## Searching crystals that contain arsenic for a given bulk modulus

Aim: among 12 crystals that contain arsenic, find one with a bulk modulus of 56 GPa, within 1 GPa. Candidates are calculated one by one with PET-OMAD-S in UPET 0.3.1.

From earlier calculations, the candidates have the following values of volume per atom.

| candidate | volume per atom (Å³) |
|---|---|
| AlTlAsP (Pmm2) | 24.82 |
| Al5SbAs3P (Cm) | 23.46 |
| SbAs3Te5Se (Cm) | 27.21 |
| In3SbAsP (P3m1) | 29.25 |
| AlIn5As3P3 (Pm) | 25.86 |
| Ca2AsI (R-3m) | 29.78 |
| Ga5In2As7 (R3m) | 24.31 |
| AlGaIn2As3P (Cm) | 24.70 |
| Mg3Cu3As4 (P-43m) | 19.59 |
| CdSnAsP (R3m) | 26.76 |
| AlIn2As3 (P3m1) | 26.39 |
| AlBAsN (R3m) | 12.36 |

Earlier results suggest a rule for crystals that contain arsenic. Those with a larger volume per atom mostly show a lower bulk modulus, and the next candidate is picked accordingly.

The search starts with AlGaIn2As3P, whose bulk modulus comes out at 62 GPa. Above the target, so the search moves to a larger volume per atom. AlIn5As3P3, with 25.86 Å³, gives 61 GPa. Since the value is too high, CdSnAsP is chosen for its larger volume per atom of 26.76 Å³. Its result is 56 GPa. This is the crystal in question, and the search ends.